Controlling the net spin moment per atom of VO2 (C2/m) by share of V replaced by Ti

At what share of V replaced by Ti does the net spin moment per atom of VO2 (C2/m) reach 0.08 μB within 0.01 μB? Runs with HSE03 in the unnamed code settle this. The crystal structures had been relaxed beforehand with PBE. Calculations are available only at 0, 25, 50 and 75 %, so the answer must be chosen from these settings.

The search begins at 25 % with a value of 0.25 μB.
With the value above the target and no slope available from one run, a second run is made at 50 %, giving 0.17 μB.
From a linear estimate based on the last two runs, the target should lie near 78 %. The run at 75 %, the nearest available setting, gives 0.08 μB.
The target of 0.08 μB is thereby reached within the tolerance, after three runs in total.